The task is to find, among 12 crystals that contain chlorine, a crystal with a band gap of 5.140 eV, give or take 0.200 eV. We compute the candidates one by one with PBEsol in VASP. Earlier calculations provide the following values of formation energy for the candidates.

| candidate | formation energy (eV/atom) |
|---|---|
| CsRbTl2Cl6 (F-43m) | −1.33 |
| KNbNCl (P-6m2) | −0.60 |
| CsNaPb2Cl6 (P4/mmm) | −1.38 |
| Cs4NiAs2Cl12 (R-3m) | −1.34 |
| Co2NiAs2Cl2 (Cm) | −0.18 |
| Cu2BrCl (Pmc2_1) | −0.37 |
| CrH12IN4Cl2 (C2/m) | −0.66 |
| K6HS2Cl (C2) | −0.93 |
| CdSn2Cl6 (P-31m) | −1.01 |
| RbHClF (Ima2) | −1.83 |
| Li5BrCl4 (Immm) | −1.83 |
| Cs2Ge2I3Cl3 (P-4m2) | −1.16 |

Earlier results show a trend for crystals that contain chlorine. A higher formation energy usually comes with a smaller band gap. We choose candidates with this in mind. For CrH12IN4Cl2, the first candidate, the band gap is 2.192 eV. That falls short. A lower formation energy should help, so we take CsNaPb2Cl6 with −1.38 eV/atom. It yields 1.868 eV. This breaks the rule of thumb: CsNaPb2Cl6 lands further from the target. The formation energy is only a rough guide. The search goes on. Since the result is too low, the next candidate has a lower formation energy: RbHClF, at −1.83 eV/atom, giving 5.074 eV. This is the crystal we wanted. We stop here.